At which share of Ga replaced by Re does the distance to the site's neighbours of GaN (wurtzite) reach 1.955 Å, within 0.003 Å? This is determined by calculations with PET-OMat-S+D3(BJ) in UPET 0.3.1. Calculations can be carried out at 0, 2.78, 4.17 and 6.25 % and at no other settings.

Starting at 2.78 %, a value of 1.979 Å is found. This is too high. The direction is not known from one run, so a second run is made at 6.25 %. It gives 2.016 Å. The last two runs, joined by a straight line, put the target near 0.5 %. At 0 %, the nearest available setting, 1.956 Å is obtained. This is within the tolerance, and the search ends.